## Finding the strain along [100] under uniaxial stress that gives Mg2Zn3O5 (Imm2) a target minimum direct gap

Using PBEsol in VASP, we looked for the strain along [100] under uniaxial stress at which the minimum direct gap of Mg2Zn3O5 (Imm2) equals 1.447 eV to within 0.007 eV. Runs are only possible at the following settings: -4.5, -3, -1.5 and 0 %.

The search begins at -4.5 %, where the value is 1.425 eV. Since the extreme setting we began with gave a value that was too low, the search could only proceed in one direction. Running -3 % next gave 1.461 eV. Between the neighbouring settings -4.5 % and -3 % the result passes the target of 1.447 eV, yet neither of them lands within the tolerance. The closest we can get is -3 %, which gives 1.461 eV. A linear estimate between the two places the target at about -3.6 %.